We determine the biaxial strain in the (11-20) plane for which the volume per atom of Zn (hcp) comes to 14.676 Å³, within 0.030 Å³, by a sequence of calculations with PBEsol in VASP. At settings other than 0, +0.75, +1.5 and +2.25 %, no runs could be done.

The calculation at 0 % serves as a starting point and gives 14.167 Å³. The current result is too low, and stretching a crystal usually gives it more volume. This fixes the side on which the next setting is chosen. At +0.75 % the calculation gives 14.340 Å³.

A straight line through the last two runs reaches the target at about +2.21 %. The nearest available setting is +2.25 %, which gives 14.683 Å³. The deviation from the target is now within the tolerance, and the search is concluded.